## A target shear modulus among crystals that contain tungsten

The aim is to find, among 15 crystals that contain tungsten, a crystal whose shear modulus is 140.93 GPa within 3.00 GPa. Each candidate is calculated in turn with PET-OMAD-S in UPET 0.3.1.

Earlier calculations supply the formation energy for all candidates, which are listed here.

\begin{tabular}{lrr}
\hline
candidate & structure & formation energy (eV/atom) \\
\hline
W3MoN4 & P-6m2 & -0.364 \\
WMoGe2 & P2\_1 & -0.093 \\
TaWMoAs3 & P3m1 & -0.257 \\
TaW3C4 & Pm-3m & -0.005 \\
Ta2PtW & Ama2 & -0.297 \\
Ru6WMo & P-6m2 & -0.075 \\
TaW3N4 & Amm2 & -0.573 \\
AgW4 & I4/m & 0.421 \\
Nb3W2 & Fmmm & -0.008 \\
NbW2 & I4/mmm & -0.041 \\
V2WN3 & P-62c & -1.147 \\
PtWMo2 & P4/mmm & -0.065 \\
WSiGe & Cmmm & -0.211 \\
W3Si4Ge2 & Fmm2 & -0.286 \\
WMoC & P3m1 & -0.080 \\
\hline
\end{tabular}

The choice rests on earlier results for crystals that contain tungsten, in which a higher formation energy mostly comes with a lower shear modulus.

The first calculation, for WMoGe2, gives 107.70 GPa. Since the value is too low, W3MoN4 follows, with its lower formation energy of −0.364 eV/atom. The result is 115.49 GPa. The value falls short, so the next candidate has a lower formation energy: TaW3N4 (−0.573 eV/atom), giving 142.45 GPa. This crystal meets the target within the tolerance, which ends the search.